### Finding the biaxial strain in the (0001) plane that gives ZnS (P6_3mc) a target volume per atom

We look for the biaxial strain in the (0001) plane at which ZnS (P6_3mc) has a volume per atom of 18.99 Å³, within 0.03 Å³, using PBEsol calculations in Quantum ESPRESSO 7.5. Calculations are available only at the following settings: -0.8, 0, +0.8 and +1.6 %.

Starting at +0.8 %, the run gives 19.40 Å³.

So far the result is too high. It is known that stretching a crystal usually gives it more volume. The search therefore continues with 0 % and obtains 19.19 Å³.

From the last two runs, a linear estimate gives about -0.76 %. The closest available setting, -0.8 %, yields 18.98 Å³.

The result is close enough to the target of 18.99 Å³, and the search stops here.